Among 10 crystals that contain nickel, we look for one whose Debye temperature is 488.28 K, to within 6.00 K. Each candidate is calculated in turn with EAM, using LAMMPS.

We begin from the mean nearest-neighbour distance of the candidates, available from earlier calculations and listed below.

```
candidate   structure  mean nearest-neighbour distance (Å)
Co3Ni2Pt     I4_1/amd                                 2.50
CoNi2Cu          R-3m                                 2.50
FeNi4Pt3       I4/mmm                                 2.55
Ni2AgAu          P2/m                                 2.69
Fe2NiPt          Pmm2                                 2.54
Al2NiPt5       I4/mmm                                 2.73
Fe2CoNi4Pd       Pmma                                 2.50
Fe2Co2Ni         Imm2                                 2.50
Al3CoNi           R3m                                 2.49
Fe3CoNiPt        Amm2                                 2.50
```

For crystals that contain nickel, previous results indicate that the mean nearest-neighbour distance and the Debye temperature tend to move in opposite directions, those with a larger mean nearest-neighbour distance mostly having a lower Debye temperature. We use this to pick candidates.

The first candidate is FeNi4Pt3, whose Debye temperature comes out as 277.02 K. Since the value is too low, the next candidate is Al3CoNi, with a smaller mean nearest-neighbour distance of 2.49 Å. Its result is 489.48 K. Its result lies within the tolerance of the target, so this is the crystal sought, found after two runs.